Screening crystals that contain gallium for a chosen elastic constant C13

Which of these 12 crystals that contain gallium has an elastic constant C13 of 34 GPa, within 3 GPa? To answer that, the candidates were calculated one at a time with PET-OMAD-S in UPET 0.3.1.

Previous calculations provide the volume per atom of all candidates, as follows:

| candidate | volume per atom (Å³) |
|---|---|
| ScGaInN3 (P-3m1) | 11.0 |
| Ga5InP6 (P3m1) | 21.0 |
| Zn4GaCdOs2 (R-3m) | 14.3 |
| Al2GaP3 (P3m1) | 20.3 |
| GaIn4Sb3As2 (R3m) | 30.8 |
| Y2ScGaN4 (R3m) | 12.2 |
| Ga4Ag3 (I4/mmm) | 17.0 |
| Al2GaN3 (P-3m1) | 8.7 |
| GaBSbP (P3m1) | 18.9 |
| Ga4SbAs3 (P3m1) | 24.1 |
| GaMoAs (I4mm) | 14.9 |
| AlGa2As3 (P3m1) | 22.8 |

Earlier results for crystals that contain gallium show that those with a larger volume per atom mostly have a lower elastic constant C13. That gives a sensible way to choose which candidate to try. Starting with Ga4Ag3, the calculated elastic constant C13 is 67 GPa. The result is above the target. I therefore moved to a crystal with a larger volume per atom, namely Ga4SbAs3 (24.1 Å³), which gives 28 GPa. From a linear estimate based on the last two results, a volume per atom of about 23.0 Å³ is needed. Among the remaining crystals AlGa2As3, at 22.8 Å³, is nearest to that. It gives 32 GPa. This crystal is the answer, since its result is within the tolerance of the target.